Identifying one of the crystals of space group Pmm2 that contain nitrogen with a specified quasiparticle mass enhancement

Among 10 crystals of space group Pmm2 that contain nitrogen, a crystal with a quasiparticle mass enhancement of 1.15 is sought, within a tolerance of 0.01. Each candidate is calculated in turn, with PBEsol+DMFT in w2dynamics. The geometries were not relaxed in these calculations but taken from an earlier relaxation with r2SCAN. DMFT describes the paramagnet at 600 K. For each candidate, the maximum lasting d-shell moment is available from earlier work and is summarised here.

```
candidate	max. lasting moment of a d shell (μB)
TaNbN2	0.05
TiTaCN	0.17
WMoN2	0.08
Ta2WMoN4	0.12
TaMoCN	0.00
Ta2NbVN4	0.08
HfTa2NbN4	0.13
Mo2AsN	0.17
TaNbCN	0.08
TaMoN2	0.10
```

Previous results for crystals of space group Pmm2 that contain nitrogen point to a common tendency, namely that a larger maximum lasting d-shell moment mostly accompanies a larger quasiparticle mass enhancement. This informs the choice.

The first calculation, for TaNbN2, yielded 1.04.

Too low. Following the rule of thumb, Mo2AsN was chosen next for its larger maximum lasting d-shell moment of 0.17 μB, and it gave 1.15.

This identifies the crystal in question, and no further candidates were examined.